Suppose we need the uniaxial stress of GaIn3Sb2As2 (R3m) to be −0.6 GPa, to within 0.1 GPa. At which strain along [11-20] under uniaxial stress does that happen? Calculations with PET-OMat-S in UPET can tell us. Keep in mind that runs can only be done at the following settings: -1, -0.5, +0.5 and +1 %.

Our first try is at −0.5 %, and it gives −0.3 GPa.

So far the value is too high. Since more stretching needs more tensile stress, the next setting should lie on the side this points to, so we try −1 %. It gives −0.6 GPa.

This result is close enough to the target of −0.6 GPa, and the search stops here after two runs.